Screening crystals that contain oxygen for a target effective hole mass

Among 15 crystals that contain oxygen, which one has an effective hole mass of 0.55 mₑ? The tolerance is 0.09 mₑ. Candidates are calculated one after another with PBEsol in GPAW 26.7.0.

The candidates and their band gaps, known from earlier calculations, are shown in the table below.

```
candidate,band gap (eV)
In2GeSnO6 (R3),1.34
K3NaSe2O6 (P-3),4.29
NaMgVO4 (Cmcm),3.57
ZrGeO4 (I-4m2),3.05
ZrHf2TiO8 (Cm),2.94
Ti2SnPb3O9 (P4mm),1.60
YGaO3 (P6_3/mmc),2.40
Y2TaNbO8 (P-1),3.51
Ca4Bi2O (I4/mmm),0.76
BaHfAl2O6 (P4/mmm),2.01
Ba3HfTi2O9 (P-3m1),2.15
TiRuO3 (R3c),0.32
Hf2TiSiO8 (Imm2),2.27
La2ScAlO6 (P-6m2),3.20
SrC2N2O2 (C2/c),5.16
```

Earlier results for crystals that contain oxygen show that those with a larger band gap mostly have a larger effective hole mass. This trend guides the choice of candidates.

The search begins with K3NaSe2O6, which gives an effective hole mass of 2.02 mₑ.

The result exceeds the target. So we choose ZrHf2TiO8, whose band gap is smaller at 2.94 eV. Its result is 2.92 mₑ.

Contrary to expectation, ZrHf2TiO8 moved the result away from the target. The band gap is only a rough guide. Since the result is above the target, I picked TiRuO3, with a smaller band gap of 0.32 eV. Its result is 0.59 mₑ.

This is the crystal that was looked for. No further candidates need to be checked.